**A search among crystals that contain tantalum for a chosen formation energy**

The task is to find, among 8 crystals that contain tantalum, one with a formation energy of -0.18 eV/atom, within 0.04 eV/atom. Candidates are calculated one after another with PBE in VASP 6.6.1.

For each candidate, the mean nearest-neighbour distance is available from earlier calculations:

\begin{tabular}{lr}
\hline
candidate & mean nearest-neighbour distance (Å) \\
\hline
Ta2NbP3 (P-6) & 2.4398 \\
TaFe2 (P6\_3/mmc) & 2.5185 \\
HfTa2Nb2C5 (R-3m) & 2.2450 \\
Ta2VN3 (P-62m) & 2.0112 \\
Ti2TaNbMo4 (P2/m) & 2.7229 \\
Ta6AlPt (Pm-3) & 2.6687 \\
ZrTaCN (R3m) & 2.2410 \\
TaCr2CN2 (Amm2) & 2.0909 \\
\hline
\end{tabular}

Among crystals that contain tantalum, a larger mean nearest-neighbour distance has mostly gone with a higher formation energy in earlier results. This guides which candidate to try next.

1. The search begins with HfTa2Nb2C5, for which the formation energy is -0.72 eV/atom.
2. The value is too low. TaFe2, whose mean nearest-neighbour distance is larger at 2.5185 Å, comes next and gives -0.20 eV/atom.

That is within the tolerance, so the search ends with this crystal.